Locating the strain along [001] under uniaxial stress that yields the required uniaxial stress in TiVCN (P4/mmm)

At which strain along [001] under uniaxial stress does the uniaxial stress of TiVCN (P4/mmm) come to -11.141 GPa, within 1.000 GPa? Calculations with PBEsol, run in VASP 6.6.1, are used to find out. Runs can be carried out at -2, -1, +1 and +2 %, and nowhere in between.

The initial calculation, at +1 %, returns 5.835 GPa.

At this stage the result is too high. It is known that more stretching needs more tensile stress, so the search moved to -2 %, which gave -13.753 GPa.

With the target between the values found at -2 % and +1 %, the next run is made at -1 %, giving -6.476 GPa.

The search ends without a match. Settings -2 % and -1 % are neighbours whose results bracket -11.141 GPa, yet both fall outside the tolerance. Of the two, -2 % comes closest at -13.753 GPa. Linear interpolation puts the target at roughly -1.6 %.